Crystals that contain phosphorus: identification of a crystal with a specified minimum direct gap

Which of 9 crystals that contain phosphorus has a minimum direct gap of 2.84 eV, within 0.07 eV? The minimum direct gap is calculated with mBEEF in VASP 6.6.1, one candidate at a time. Relaxation of the structures had been done with r2SCAN in advance. For every candidate the mean atomic mass is known beforehand. It is given below.

| candidate | structure | mean atomic mass (u) |
|---|---|---|
| CsP2H5O8 | P-1 | 20.49 |
| Ga6Sb5P | Pmm2 | 88.18 |
| LaMgPO | R-3m | 52.55 |
| CaLaPO | R-3m | 56.49 |
| Al2In2As3P | Amm2 | 67.42 |
| Al2In3P5 | I-4m2 | 55.33 |
| LaZnPO | R-3m | 62.82 |
| LaCdPO | R-3m | 74.57 |
| In4CdP4Se | R3m | 77.46 |

Among crystals that contain phosphorus, earlier results indicate that a higher mean atomic mass mostly goes with a smaller minimum direct gap. The choice of candidates was guided by this.

1. The first candidate is In4CdP4Se. Its minimum direct gap comes out as 0.99 eV.
2. Too low. Next is CaLaPO, whose mean atomic mass is lower (56.49 u). Result: 2.82 eV.

With this result the search ends, since this crystal is the one being looked for.